# Strain normal to the plane of TiHgB2O6 (R-3) as a function of biaxial strain in the (0001) plane

This part of the data set records a search for the biaxial strain in the (0001) plane that brings the strain normal to the plane of TiHgB2O6 (R-3) to -1.6 %, to within 0.2 %, using calculations with PBEsol in GPAW. Runs can be carried out at -1.5, -0.75, +0.75 and +1.5 % and at no other settings.

At -1.5 %, the starting point, the calculation yields 2.2 %. The result up to here was too high. Given that a crystal that is stretched in a plane usually gets thinner across it, the appropriate next setting was -0.75 %, and it gave 1.1 %. A linear estimate from the last two runs places the target near +1.09 %, so the next run is made at the nearest available setting, +0.75 %. It yields -1.0 %. Drawing a straight line through the two most recent results puts the target at about +1.18 %. The closest setting that can be used is +1.5 %, which gives -2.0 %. No available setting gives a result within the tolerance of the target. The two neighbouring settings +0.75 % and +1.5 % bracket -1.6 %, and the closer of them, +1.5 %, gives -2.0 %. A straight line between their results would reach the target at about +1.20 %.